At which pressure does the product of resistivity and mean free path of Rh (fcc) reach 3.18 ×10⁻¹⁶ Ω m², within 0.01 ×10⁻¹⁶ Ω m²? We answer this with PBEsol calculations in SIESTA. Runs are possible only at 0, 5, 10 and 15 GPa.

We start at 0 GPa. The result is 3.22 ×10⁻¹⁶ Ω m².

The first run was at an end of the available range, and the result came out too high. This leaves settings on one side only. The next choice is 5 GPa, which gives 3.18 ×10⁻¹⁶ Ω m². This is within the tolerance, so the search ends.